Which of 12 crystals of the Cu3Au type has a lattice parameter a of 3.4949 Å, within 0.0500 Å? The lattice parameter a is calculated for one candidate at a time with AM05 in SIESTA 5.4.2. Below, each candidate is listed with its mean atomic mass, which is known beforehand.

| candidate | mean atomic mass (u) |
|---|---|
| MgAg3 | 87.0 |
| NaCd3 | 90.1 |
| Ni3Au | 93.3 |
| CaPb3 | 165.4 |
| MgPd3 | 85.9 |
| Cu3Au | 96.9 |
| Ni3Si | 51.0 |
| LaSn3 | 123.8 |
| LiLa3 | 105.9 |
| NbCo3 | 67.4 |
| Fe3Au | 91.1 |
| NaIn3 | 91.9 |

Earlier results for crystals of the Cu3Au type show that those with a higher mean atomic mass mostly have a larger lattice parameter a. This guides the choice of the next candidate.

First, MgAg3 is calculated. Its lattice parameter a is 4.1032 Å. Too high, so NbCo3 is tried next, with a lower mean atomic mass of 67.4 u. Its result is 3.5885 Å. A linear estimate places the target at a mean atomic mass of about 63.8 u. The nearest candidate still available is Ni3Si, with 51.0 u, and its result is 3.4616 Å. This crystal is the one that was looked for, so the search ends after three runs.